Finding the biaxial strain in the (001) plane at which GaP (zinc blende) reaches a set mean nearest-neighbour distance

Question: at which biaxial strain in the (001) plane does the mean nearest-neighbour distance of GaP (zinc blende) reach 2.348 Å, within 0.001 Å? I answer it with PBEsol calculations in ABINIT. The settings available to me are -3, -2, -1 and 0 %, and no others.

I start at 0 %, which gives 2.357 Å.
The last result is too high, and stretching a crystal usually moves its atoms apart. I therefore chose −2 % as the next setting. Result: 2.340 Å.
The linear estimate from the last two runs is about −1.1 %. Nearest setting available: −1 %. Result: 2.348 Å.
That is within the tolerance, so I stop here after three runs.